### Matching a required density within crystals that contain platinum

The question is which of these 17 crystals that contain platinum has a density of 6.3 g/cm³, within 0.5 g/cm³. The density is calculated with r2SCAN in GPAW, one candidate at a time. The mean atomic mass is already known for every candidate and is listed below.

| candidate | structure | mean atomic mass (u) |
|---|---|---|
| PtS | zinc blende | 113.57 |
| Pd3PtSi2Ge2 | Pm | 89.47 |
| Al5Ni2CuPtIr | Cm | 70.31 |
| CoNiPtSi6 | P3m1 | 53.47 |
| NiPtIr2 | Pmmm | 159.55 |
| Ni2PtSi6 | I4/mmm | 53.44 |
| SrPtGe3 | I4mm | 100.12 |
| Nb2PtRu | P4/mmm | 120.49 |
| PtRu | R-3m | 148.07 |
| Mn2Ni5Pt | P4/mmm | 74.80 |
| PdPtAs4 | P2_1/c | 100.20 |
| LiInPtSn | F-43m | 108.89 |
| Ti4PdPt3Si4 | P-43m | 82.96 |
| GaPt2 | P-62m | 153.29 |
| PtSb2 | P-3m1 | 146.20 |
| VPtSi | half-Heusler | 91.37 |
| PtIr5W6 | Pmm2 | 188.27 |

Earlier results for crystals that contain platinum show that those with a higher mean atomic mass mostly have a higher density. That guides the choice of the next candidate.

The search begins with GaPt2, which gives 17.0 g/cm³. To bring the value down, the next candidate has a lower mean atomic mass: CoNiPtSi6 (53.47 u). The result is 6.4 g/cm³. With this result inside the tolerance, the search is complete after two runs.